This search goes through 12 crystals that contain oxygen one at a time, calculating the band gap with GLLB-SC in GPAW, until one reaches 2.970 eV within 0.200 eV. The geometries used here come from an earlier relaxation with HSE06. Known values of the mean atomic mass for the candidates are as follows.

| candidate | structure | mean atomic mass (u) |
|---|---|---|
| Sr3SiO | Imma | 61.39 |
| KTlO | C2/m | 86.49 |
| Ba2TaBiO6 | C2/m | 76.06 |
| TiSnO4 | I-4m2 | 38.43 |
| Ba2SnO4 | I4/mmm | 65.34 |
| In2O3 | R-3c | 55.53 |
| Li2O | Pnma | 9.96 |
| ZrTiO4 | Pmma | 33.85 |
| WO3 | P6/mmm | 57.96 |
| Li2CO3 | P6_3/mcm | 12.31 |
| WO3 | ReO3 type | 57.96 |
| BaZrO3 | cubic perovskite | 55.31 |

For crystals that contain oxygen, earlier results show that a higher mean atomic mass mostly goes with a smaller band gap. The choice of candidate follows this. Starting with WO3 (P6/mmm), we obtain 2.196 eV. Since the value falls short, we chose BaZrO3, with a lower mean atomic mass of 55.31 u, and obtained 6.213 eV. Above the target, hence a higher mean atomic mass: In2O3, with 55.53 u, gives 3.006 eV. This meets the target of 2.970 eV, so it is the crystal in question.